Search over biaxial strain in its plane for a set density of states near the Fermi level in NbWSe2S2 (single layer)

Calculations with PBE, run in GPAW 26.7.0, are used to find the biaxial strain in its plane at which NbWSe2S2 (single layer) has a density of states near the Fermi level of 0.541 states/eV per atom to within 0.004 states/eV per atom. The available settings are limited to -1.6, -0.8, 0, +0.8 and +1.6 %.

A first run at 0 % yields 0.515 states/eV per atom. The result falls short of the target. To find the direction, a second run is made at -0.8 %, which gives 0.539 states/eV per atom. The run at -0.8 % gives 0.539 states/eV per atom, which meets the target of 0.541 states/eV per atom.